The aim is to find, among 12 crystals of space group Pmm2 that contain sulfur, a crystal whose bulk modulus equals 56 GPa to within 1 GPa. Candidates are evaluated successively by Stillinger-Weber calculations with LAMMPS. Earlier calculations provide the mean nearest-neighbour distance for every candidate, as summarised in the following table.

| candidate | mean nearest-neighbour distance (Å) |
|---|---|
| Cd4Te2SeS | 2.637 |
| Cd3HgTe3S | 2.669 |
| Hg4TeSeS2 | 2.589 |
| ZnHgSeS | 2.445 |
| Zn3HgSe2S2 | 2.412 |
| Cd4TeS3 | 2.564 |
| Zn4Te3S | 2.504 |
| Hg8Te6SeS | 2.687 |
| Zn4TeSeS2 | 2.429 |
| Cd4TeSe2S | 2.619 |
| Hg4Te2SeS | 2.636 |
| Cd4TeSeS2 | 2.587 |

Within crystals of space group Pmm2 that contain sulfur, a larger mean nearest-neighbour distance has mostly been found together with a lower bulk modulus in previous results, and this observation informs which candidate is examined next. The first candidate is Zn4Te3S, with a calculated bulk modulus of 73 GPa. The result being too high, the search proceeds to Cd4TeSe2S, whose mean nearest-neighbour distance of 2.619 Å is larger. It returns 51 GPa. A linear estimate places the target at a mean nearest-neighbour distance of about 2.593 Å. Among the candidates still available, Hg4TeSeS2 (2.589 Å) lies nearest and returns 56 GPa. This identifies the crystal sought, and no further candidates need to be examined.